Goal: find the biaxial strain in the (10-10) plane at which the volume per atom of MgZnO2 (P3m1) reaches 11.42 Å³, within 0.02 Å³. Calculations with PET-OMAD-S+D3(BJ) in UPET are used to answer this. Runs can be done at -2, -1, 0, +1 and +2 % only.

At 0 %, the first calculation returns 11.62 Å³. Current result is too high, and stretching a crystal usually gives it more volume. That points to -1 %, which comes out at 11.52 Å³.

From the last two runs, a linear estimate gives roughly -2.0 %. The closest setting that can be run is -2 %, and it yields 11.41 Å³. That is within tolerance, so the search stops here.